Calculations with LAK in VASP are used to find which of 10 crystals that contain germanium reaches a band gap of 4.947 eV, within 0.200 eV. We go through the candidates one by one. The crystal structures were relaxed beforehand with r2SCAN, a different method from the one used for these values. The table below gives the mean atomic mass of each candidate, which is known in advance.

```
candidate             mean atomic mass (u)
Zr2TiGeO8 (Cm)                       35.91
SiGeO4 (P-6m2)                       27.45
ScGe2BiO6 (Amm2)                     49.52
ZnAl2GeO6 (P4/mmm)                   28.80
Si3Ge2 (Imm2)                        45.90
Ta2AlGe (Immm)                      115.38
GeSnBi2Sb2Te8 (C2/m)                133.83
Si4GeSnPbC5 (Cm)                     47.58
SiGeO4 (Pc)                          27.45
Si3Ge2 (R-3m)                        45.90
```

A trend from earlier results guides the choice. Among crystals that contain germanium, those whose mean atomic mass is higher mostly have a band gap that is smaller. We start the search with GeSnBi2Sb2Te8 and obtain 0.000 eV. The value is below the target. We therefore choose Si4GeSnPbC5, which has a lower mean atomic mass of 47.58 u, and obtain 0.000 eV. Too low. To bring the value up, we move to a lower mean atomic mass. The next candidate is SiGeO4 (P-6m2) with 27.45 u, and it gives 4.941 eV. That value is near enough to the target, and we stop here with this crystal.